## Pressure as a control on the change in volume per atom of Ag3SbS3 (R3c)

For Ag3SbS3 (R3c), the question is which pressure yields a change in volume per atom of −2.114 % within 0.200 %. Calculations with PBE, carried out in the unnamed plane-wave code, provide the answer. Calculations are available only at the following settings: 0.5, 1, 1.5 and 2 GPa.

The search opens with a run at 1.5 GPa, which gives −5.714 %. The value lies below the target. Since one run alone cannot show the direction, we try 0.5 GPa next and obtain −2.192 %. This meets the target of −2.114 % within the tolerance, which concludes the search after two runs.